For AlAs (zinc blende), the uniaxial stress should reach −1.77 GPa, within 0.30 GPa. The strain along [110] under uniaxial stress needed is found with PBEsol in VASP 6.6.1. Calculations are available only at -3, -1.5, +1.5 and +3 %.

A first run at −3 % yields −3.36 GPa. The value so far is too low. Since more stretching needs more tensile stress, the next setting is +1.5 %, which gives 1.52 GPa. By a straight line through the last two points the target lies at about −1.5 %. The run at −1.5 %, nearest to it, gives −1.62 GPa. That lies close enough to the target of −1.77 GPa, and the search stops here.